**A screen of crystals of three elements by mean nearest-neighbour distance**

Which of 16 crystals of three elements has a mean nearest-neighbour distance of 1.9108 Å, within 0.0300 Å? This is answered by calculating the mean nearest-neighbour distance of one candidate at a time, with PBE in VASP 6.6.1.

Below, the candidates are listed with their mean atomic mass, which did not need to be calculated for the search.

| candidate | structure | mean atomic mass (u) |
|---|---|---|
| SiGeO4 | Cc | 27.45 |
| Pt4Si3Pb3 | P-6m2 | 148.62 |
| LaCoO3 | cubic perovskite | 49.17 |
| Pd6GeBi | R-3m | 115.02 |
| Zr3Hf2O10 | I4/mmm | 52.71 |
| TaMo3N4 | R-3m | 65.60 |
| Mn3TeO6 | R-3 | 38.84 |
| TiCo2Bi | Heusler | 93.68 |
| WMo5N6 | P-3m1 | 62.30 |
| Ta2Al3C4 | P6_3/mmc | 54.54 |
| Cs2IF | P4/mbm | 102.93 |
| V4P2C | P-62m | 39.68 |
| VRuSi | P-62m | 60.03 |
| TaMoAs2 | P2_1/m | 106.69 |
| ZrTiO4 | I4_1/a | 33.85 |
| Rh6SiGe | P4/mmm | 89.77 |

The choice of candidates is guided by earlier results for crystals of three elements. In these, a higher mean atomic mass has mostly come with a larger mean nearest-neighbour distance.

1. The first candidate is Ta2Al3C4, and its mean nearest-neighbour distance comes out as 2.0604 Å.
2. To bring the result down, the search picks a crystal with a lower mean atomic mass: V4P2C (39.68 u). It gives 2.1324 Å.
3. Against the rule of thumb, the result moved away from the target with V4P2C. The mean atomic mass does not account for everything, so the search goes on. To bring the result down, the search picks a crystal with a lower mean atomic mass: SiGeO4 (27.45 u). It gives 1.6503 Å.
4. Drawing a straight line through the last two points gives a mean atomic mass of roughly 34.06 u for the target, and the nearest remaining candidate, ZrTiO4 (33.85 u), yields 1.9078 Å.

This crystal fits the search, and no further candidates are needed.